## Finding the biaxial strain in the (0001) plane at which GeSb2Te4 (R-3m) reaches a wanted strain normal to the plane

Question: for which biaxial strain in the (0001) plane is the strain normal to the plane of GeSb2Te4 (R-3m) equal to 0.558 %, within 0.100 %? I settle it with calculations at the PBEsol level in VASP 6.6.1. Runs are only possible at -1, -0.5, +0.5 and +1 %.

I start at +0.5 %, which gives -0.528 %. -0.5 % is the next setting I try, because the value is too low and a crystal that is stretched in a plane usually gets thinner across it. It yields 0.598 %. The result lies within the tolerance, and I end the search. I estimate by interpolation between the runs that exactly 0.558 % corresponds to about -0.464 %.